## Search for a specified minimum direct gap in films that contain gallium

Which of 12 films that contain gallium has a minimum direct gap of 2.663 eV, within 0.080 eV? We answer this by calculating the minimum direct gap of one candidate after another with PBE in GPAW.

Values of mean nearest-neighbour distance for all candidates, known from earlier calculations, are collected in the table below.

```
candidate,crystal structure,film,mean nearest-neighbour distance (Å)
Li2Ga2TeSe3(11-20),–,"8 Å, Te at the surface",2.43
Ga5Sb4As(100),Imm2,6.5 Å,2.61
AlGaInAs3(11-20),P3m1,6.3 Å,2.51
GaCuAsBr(11-20),R3m,6.1 Å,2.40
Ga4InAs5(100),Imm2,8.3 Å,2.50
Al2GaP3(11-20),P3m1,3.9 Å,2.31
Ga2SeS2(100),Imm2,3.7 Å,2.26
GaAlP2(11-20),P3m1,3.8 Å,2.32
BaGa2As2(010),P2_1/c,20.2 Å,2.66
Ga3As2P(11-20),P3m1,3.9 Å,2.39
AlGa2As3(11-20),P3m1,10.2 Å,2.47
CsGaS2(001),C2/c,8.3 Å,2.58
```

For films that contain gallium, earlier results indicate that the minimum direct gap is mostly smaller where the mean nearest-neighbour distance is larger. This trend guides the search.

As the first candidate, GaCuAsBr(11-20) has a minimum direct gap of 1.080 eV.

Since the result falls short of the target, the next candidate has a smaller mean nearest-neighbour distance. This is Ga2SeS2(100) (2.26 Å), which gives 2.718 eV.

It is the crystal that was looked for, and the search ends here.